For Al3Ni2 (P-3m1), the pressure is varied until the lattice parameter c equals 4.8319 Å within 0.0030 Å. Each run is a PBEsol calculation in VASP 6.6.1. Only the settings 0, 2, 4 and 6 GPa can be run.

The search starts at 0 GPa, which gives 4.8738 Å. Value so far: too high. Known behaviour: pressure usually shortens the lattice parameters. Next setting: 4 GPa, result 4.8333 Å. This is within tolerance of the target, and the search ends.